The question addressed here is which of 13 crystals of four elements has an elastic constant C13 of 27 GPa, within 4 GPa. The elastic constant C13 is calculated for one candidate at a time with LDA in the unnamed code. The table below lists the mean nearest-neighbour distance of every candidate, taken from earlier calculations.

```
candidate    structure  mean nearest-neighbour distance (Å)
TiRuPb2O6       P4/mmm                                 2.09
LaAl2BiO6       P4/mmm                                 2.02
CaBiAsO6          P312                                 1.93
Mg8SiGe2Sn      I4/mmm                                 2.74
Cd6TeSe3S2        P3m1                                 2.56
Mg3Zn2CdSe6       P3m1                                 2.48
AlGa4In3P8         R3m                                 2.37
Zn8SiGe2Sn      I4/mmm                                 2.50
LaLuAl2O6       P4/mmm                                 1.98
Si3GeSnC3         P3m1                                 1.94
LaNbGe2O8        I-4m2                                 1.83
CaTi2PbO6       P4/mmm                                 2.07
Zn6TeSe3S2        P3m1                                 2.37
```

The choice of candidates rests on earlier findings for crystals of four elements, according to which their mean nearest-neighbour distances and elastic constants C13 mostly vary in opposite directions.

1. For Si3GeSnC3, the first candidate, the elastic constant C13 is found to be 89 GPa.
2. The value lies above the target. The next candidate is therefore Zn6TeSe3S2, with a larger mean nearest-neighbour distance of 2.37 Å, and its calculation yields 42 GPa.
3. A linear estimate from the last two results puts the target near a mean nearest-neighbour distance of 2.51 Å. Of the candidates still available, Zn8SiGe2Sn, at 2.50 Å, is closest, and its calculation yields 77 GPa.
4. The result for Zn8SiGe2Sn moved away from the target, contrary to the rule of thumb, which shows that the mean nearest-neighbour distance does not determine the outcome alone. The search continues nonetheless. As the result is too high, Mg8SiGe2Sn is chosen next, its mean nearest-neighbour distance of 2.74 Å being larger. It produces 27 GPa.

The value lies within the tolerance of the target, and the crystal sought has been identified after four runs.